A target density among crystals that contain platinum

Which of 10 crystals that contain platinum has a density of 12.719 g/cm³, to within 0.400 g/cm³? The density is calculated with r2SCAN in the unnamed code, one candidate at a time. Each candidate's mean atomic mass is known beforehand. The values are as follows.

| candidate | mean atomic mass (u) |
|---|---|
| NbPt8 (I4/mmm) | 183.7 |
| PtRu2 (P-62m) | 132.4 |
| LiPt8 (I4/mmm) | 174.2 |
| Fe5Ni4Pt (P4/mmm) | 70.9 |
| PdPt2 (I4/mmm) | 165.5 |
| NbPt2Mo5 (P-4m2) | 120.4 |
| PtSn (NiAs type) | 156.9 |
| Li2InPt (F-43m) | 80.9 |
| Zr3TiPt4Si4 (Pm) | 101.2 |
| CrPt3 (Cu3Au type) | 159.3 |

In earlier results for crystals that contain platinum, the density was mostly higher where the mean atomic mass was higher. This rule, limited to crystals that contain platinum, informs the selection. The search starts with Fe5Ni4Pt, whose density comes out at 9.988 g/cm³. Below the target, so the search moves to a higher mean atomic mass. Zr3TiPt4Si4, with 101.2 u, gives 10.522 g/cm³. That is too low, so next comes a crystal with a higher mean atomic mass: NbPt2Mo5, at 120.4 u. It gives 12.668 g/cm³. Having found the crystal that meets the target, the search stops after three runs.